The aim of this search is to find the share of In replaced by Sc at which the band gap of InAlN2 (P3m1) reaches 2.72 eV, within 0.10 eV. Each setting is checked by a calculation with optB88-vdW in SIESTA. Calculations are limited to a fixed set of settings, namely 0, 33.3, 66.7 and 100 %.

A first calculation at 33.3 % yields 2.18 eV.

As the result is too low and the direction of change is not yet known, the workflow tries 66.7 % next and obtains 2.66 eV.

This meets the target within the allowed tolerance, and the search ends with two runs in total.